This section follows a search through 8 crystals that contain germanium for a band gap of 7.527 eV, with a tolerance of 0.080 eV, where each candidate was calculated in turn with Hartree-Fock in VASP. Each structure entered these calculations after a prior relaxation with r2SCAN.

For every candidate, the table below gives the mean atomic mass, which was known beforehand.

\begin{tabular}{lr}
\hline
candidate & mean atomic mass (u) \\
\hline
In8Ge2Sb4SeS (Amm2) & 104 \\
In4GeSb2Se (I-42m) & 107 \\
ZnCu2GeSe4 (I-42m) & 73 \\
CdCu2GeSe4 (I-42m) & 79 \\
CdGeAs2 (I-42d) & 84 \\
ZnCdCu4Ge2Se8 (Amm2) & 76 \\
Ge3Te2Se (P-3m1) & 92 \\
Cd2GeSnAs4 (I-4) & 89 \\
\hline
\end{tabular}

For crystals that contain germanium, previous results indicate that the band gap is mostly smaller when the mean atomic mass is higher, and the search made use of this.

For Cd2GeSnAs4, the first candidate, the calculated band gap is 6.052 eV. To raise the value, the search moves to a lower mean atomic mass and takes ZnCu2GeSe4 (73 u), which gives 7.482 eV. This is the crystal that was sought, and the search ends here.